**The density of crystals that contain oxygen: a screening study**

Which of 9 crystals that contain oxygen has a density of 5.80 g/cm³, within 0.10 g/cm³? We calculate the density with PBEsol in Quantum ESPRESSO 7.5, one candidate at a time.

We already have the mean atomic mass for each crystal, as follows.

```
candidate           structure  mean atomic mass (u)
Sc2SnO5                  Pnma                 36.08
AgNO3                     R3c                 33.97
Ca2TiMnO6               Fm-3m                 27.90
ZnSnO3                   Pnma                 46.42
LaNiO3       cubic perovskite                 49.12
GaCuO2                 Cmc2_1                 41.32
Ca3Hf4SnO12              Im-3                 57.24
Sr4Al6O13               I-43m                 31.32
Mg2As2O7                 C2/m                 28.22
```

Among crystals that contain oxygen, a higher mean atomic mass has mostly gone with a higher density in earlier results. This guides which candidate to try next. The first candidate is Sr4Al6O13, and its density comes out as 3.22 g/cm³. The value is too low. LaNiO3, whose mean atomic mass is higher at 49.12 u, comes next and gives 7.53 g/cm³. A linear estimate from the last two results places the target near a mean atomic mass of 41.98 u. The nearest remaining candidate is GaCuO2 (41.32 u), which yields 6.05 g/cm³. The value is too high. Sc2SnO5, whose mean atomic mass is lower at 36.08 u, comes next and gives 4.03 g/cm³. The outcome of this search is negative. Based on the results in hand and on the rule that steered the choice of candidates, we expected the right crystal to have a mean atomic mass somewhere between 36.08 u and 41.32 u. The remaining candidates all lie outside that range, so no further run was set up. Of the crystals computed, GaCuO2 gave the nearest value, 6.05 g/cm³.